Which of 11 films that contain hydrogen has an ionisation energy of 4.46 eV, to within 0.10 eV? We calculate the ionisation energy for one candidate at a time, using r2SCAN in the unnamed plane-wave code. We start from what earlier calculations have already established, namely the band gap of each candidate, given in the table that follows.

| candidate | crystal structure | film | band gap (eV) |
|---|---|---|---|
| Li2HIO(001) | Pnma | 13.0 Å | 4.40 |
| Li2HCl(11-20) | R-3m | 8.3 Å | 4.17 |
| RbGaSbH(11-20) | P3m1 | 10.9 Å | 1.69 |
| BaH2(010) | Pnma | 4.1 Å | 3.24 |
| Li4HN(110) | I4_1/a | 8.5 Å | 2.23 |
| RbBH4(001) | – | 10 Å, H at the surface | 6.38 |
| Sr10H2N5F3(001) | – | 13 Å, H at the surface | 1.47 |
| Rb3B3H8Cl4(001) | – | 10 Å, Cl at the surface | 1.68 |
| SrCdSnH2(11-20) | P3m1 | 11.9 Å | 0.53 |
| MgH2(001) | rutile | 4.5 Å | 3.70 |
| LiH(110) | rock salt | 8.5 Å | 3.81 |

Earlier results for films that contain hydrogen show that those with a larger band gap mostly have a higher ionisation energy, and we use this to guide the choice among the candidates.

First we calculate LiH(110) and obtain an ionisation energy of 4.64 eV. The value lies above the target, so the next candidate should have a smaller band gap. We take MgH2(001), with 3.70 eV, and obtain 5.25 eV. With MgH2(001) the value moved the wrong way, which shows that the band gap is not the only thing that matters. We carry on. We are above the target and therefore move to a smaller band gap. For Li4HN(110), at 2.23 eV, we find 3.55 eV. The straight line through the two latest results meets the target at a band gap of about 3.02 eV. Among the remaining crystals BaH2(010), with 3.24 eV, is closest, and its result is 4.45 eV. With this result the search ends, since the crystal matches the target of 4.46 eV.